Our goal is a maximum zone-centre phonon frequency without LO shift of 176.9 cm⁻¹, within 30.0 cm⁻¹, among 16 crystals that contain caesium. We compute the maximum zone-centre phonon frequency without LO shift of one candidate after another with MACE-MPA-0 in MACE 0.3.16. Previous calculations supply the volume per atom for all candidates, which the table shows.

```
candidate             volume per atom (Å³)
Cs2Sr2Br3Cl3 (P-4m2)                40.455
CsTe2Se6 (R-3m)                     36.037
CsS2O6 (R-3m)                       11.633
CsAgGe2Cl6 (P4/mmm)                 28.424
Cs2Mg3SeN2 (P6/mmm)                 34.139
CsGaSeO (Pmm2)                      26.183
CsF (rock salt)                     28.285
Cs4SnO4 (C2/c)                      27.368
Cs2InAuI6 (P4/mmm)                  43.871
Cs2InAuBr6 (I4/mmm)                 38.828
CsI (CsCl type)                     51.156
Cs4SnPb3Br12 (Im-3m)                42.921
CsLi2CuO2 (I4/mmm)                  14.514
Cs2K3AgTeO2 (P-4m2)                 35.093
Cs2IBr (P4/mmm)                     46.358
CsNaNiF6 (F-43m)                    17.465
```

Earlier results for crystals that contain caesium show that those with a larger volume per atom mostly have a lower maximum zone-centre phonon frequency without LO shift. We use this to guide the choice.

1. We begin the search with CsNaNiF6 and obtain 520.0 cm⁻¹.
2. Too high. A larger volume per atom should help, so we try Cs2Mg3SeN2 (34.139 Å³) and get 832.0 cm⁻¹.
3. Cs2Mg3SeN2 goes the wrong way. The rule of thumb fails here, and other factors besides the volume per atom matter. Since the value lies above the target, we move to a larger volume per atom and take CsI, at 51.156 Å³. It yields 52.6 cm⁻¹.
4. A linear estimate from the last two results points to a volume per atom of about 48.442 Å³. We take Cs2IBr, at 46.358 Å³ the closest remaining candidate, and obtain 83.0 cm⁻¹.
5. We need a higher value, so we choose Cs2Sr2Br3Cl3, with a smaller volume per atom of 40.455 Å³. Its result is 234.2 cm⁻¹.
6. Linear estimate: a volume per atom of about 42.692 Å³. Among the remaining crystals, Cs4SnPb3Br12 (42.921 Å³) comes nearest, and its result is 171.6 cm⁻¹.

This is the crystal we are looking for, so the search stops here.